Which biaxial strain in the (111) plane gives WO3 (ReO3 type) a mean nearest-neighbour distance of 1.912 Å? The tolerance is 0.001 Å. Runs with PBEsol in Quantum ESPRESSO settle this. Each run must use one of the settings -1.6, -0.8, 0, +0.8 and +1.6 %.

At 0 % the result is 1.904 Å. It is known that stretching a crystal usually moves its atoms apart. The value reached so far is too low. The next run therefore uses +0.8 %. Its result is 1.908 Å.

A straight line through the two latest points reaches the target at roughly +1.60 %. The setting +1.6 % comes closest. The run there gives 1.912 Å. This lies within the tolerance, and the search ends.

The table below lists all runs in the order in which they were made.

| strain (%) | mean nearest-neighbour distance (Å) |
|---|---|
| 0 | 1.904 |
| 0.8 | 1.908 |
| 1.6 | 1.912 |